# The mean nearest-neighbour distance of PtRh2Ru3 (P3m1) as a function of biaxial strain in the (0001) plane, and where it hits the target

Target: a mean nearest-neighbour distance of 2.6024 Å for PtRh2Ru3 (P3m1), with a tolerance of 0.0007 Å. The setting to vary is the biaxial strain in the (0001) plane, and the calculations use LDA in VASP. We can only run the calculations at -3, -2, -1 and 0 %.

We start at −3 % and get 2.5942 Å. The current value is too low. From physics, stretching a crystal usually moves its atoms apart. That points us to −1 %, and the run gives 2.6051 Å. Since the runs at −3 % and −1 % bracket the target, the next setting is −2 %, in between. It gives 2.6022 Å. The result matches the target within the tolerance, so we stop here.